Finding the share of Li replaced by Mg that gives Li2Fe2AsP (P4mm) a wanted lattice parameter c

Here we search for the share of Li replaced by Mg that gives Li2Fe2AsP (P4mm) a lattice parameter c of 5.9316 Å, within 0.0050 Å, using PBEsol in GPAW. Only the settings 0, 6.25, 12.5 and 25 % are available for runs.

We start at 0 % and get 5.9864 Å. The first result, taken at an end of the range, was too high. That leaves settings on one side only, so we go on with 6.25 %, which yields 5.9526 Å. From the last two runs, a linear estimate puts the target at about 10.1 %. At 12.5 %, the nearest available setting, the result is 5.9318 Å. That is close enough to 5.9316 Å, so we stop.